Screening crystals that contain bismuth for a given transverse speed of sound

The aim is to find which of 11 crystals that contain bismuth has a transverse speed of sound of 1.45 km/s, within 0.04 km/s. The transverse speed of sound is calculated for one candidate at a time with PET-OMAD-S in UPET. The table below lists the volume per atom of each candidate, taken from earlier calculations.

<table>
<tr><th>candidate</th><th>volume per atom (Å³)</th></tr>
<tr><td>Bi4Te3 (R-3m)</td><td>33.57</td></tr>
<tr><td>NiBiSe (P2_13)</td><td>19.37</td></tr>
<tr><td>Li9BiSb2 (Immm)</td><td>17.48</td></tr>
<tr><td>CoBi (NiAs type)</td><td>17.98</td></tr>
<tr><td>TaNbBiAs (Imm2)</td><td>19.73</td></tr>
<tr><td>YNiBi (half-Heusler)</td><td>21.75</td></tr>
<tr><td>YPtBi (half-Heusler)</td><td>24.47</td></tr>
<tr><td>TaNb3Bi2P2 (Pmm2)</td><td>19.02</td></tr>
<tr><td>Ag3Bi (Cu3Au type)</td><td>19.60</td></tr>
<tr><td>CdSnBiSb (R3m)</td><td>35.62</td></tr>
<tr><td>TlBiTeSe (R3m)</td><td>31.05</td></tr>
</table>

The choice was guided by earlier results for crystals that contain bismuth, in which a larger volume per atom mostly comes with a lower transverse speed of sound. The search begins with YPtBi, which gives 2.01 km/s. Since the value is too high, the next candidate should have a larger volume per atom. Bi4Te3 (33.57 Å³) is chosen and gives 1.35 km/s. From the last two results, a linear estimate gives roughly 32.19 Å³ for the volume per atom. The candidate left that comes nearest is TlBiTeSe (31.05 Å³). It gives 1.46 km/s. Since the result agrees with 1.45 km/s, this crystal is the one that was looked for.